Crystals of space group Amm2 selected by their effective hole mass

Among 14 crystals of space group Amm2, we search for one whose effective hole mass equals 0.322 mₑ to within 0.070 mₑ. Each candidate is calculated in turn with r2SCAN in VASP. All calculations start from crystal structures that were first relaxed with PBEsol. Earlier calculations give the band gap of each candidate, as listed in the following table.

| candidate | band gap (eV) |
|---|---|
| Ba2BiSbCl2O4 | 3.456 |
| BaCaTi2O6 | 2.541 |
| ZrTiPb2O6 | 2.631 |
| Ca4SbPO | 1.358 |
| MgCd3Se2S2 | 1.688 |
| HfTiPb2O6 | 2.643 |
| MgZn2CdO4 | 1.143 |
| SnPbSb2Cl2O4 | 2.026 |
| SrHf2PbO6 | 3.945 |
| Al2Ga2Sb3P | 0.502 |
| BaTi2SnO6 | 1.940 |
| ScTaPb2O6 | 3.193 |
| SrHf2PbSe6 | 0.827 |
| ScNbPb2O6 | 3.011 |

For crystals of space group Amm2, earlier results indicate that the effective hole mass is mostly larger where the band gap is larger. This relation helps in choosing which candidate to try. The first candidate is SrHf2PbO6, and its effective hole mass comes out as 0.677 mₑ. Since the value is too high, we move to a crystal with a smaller band gap, namely Ba2BiSbCl2O4 at 3.456 eV. Its result is 3.087 mₑ. The value for Ba2BiSbCl2O4 went away from the target rather than toward it. Clearly the band gap is not the whole story, and the search continues. As the value is too high, the next candidate should have a smaller band gap. For Al2Ga2Sb3P, with 0.502 eV, the calculation gives 0.152 mₑ. A straight line through the last two results puts the target at a band gap of about 0.673 eV. Among the remaining candidates, SrHf2PbSe6 comes nearest, at 0.827 eV, and it gives 0.286 mₑ. The search thus ends with this crystal, which matches the target of 0.322 mₑ within the tolerance. In total it took four runs.